## Tuning the lattice parameter a of TaNbO4 (Pmn2_1) by pressure

We determine the pressure at which the lattice parameter a of TaNbO4 (Pmn2_1) reaches 2.8109 Å, within 0.0050 Å, using r2SCAN calculations in VASP 6.6.1. Calculations are available only at 0, 5, 10 and 20 GPa.

The first run, at 0 GPa, gives 2.9056 Å. The value so far is too high. Since pressure usually shortens the lattice parameters, the next run used 5 GPa, which gave 2.8814 Å. The linear estimate from the last two runs places the target near 19.6 GPa. We run at 20 GPa, the closest available setting, and obtain 2.8105 Å. This value falls within the tolerance, and no further runs are needed.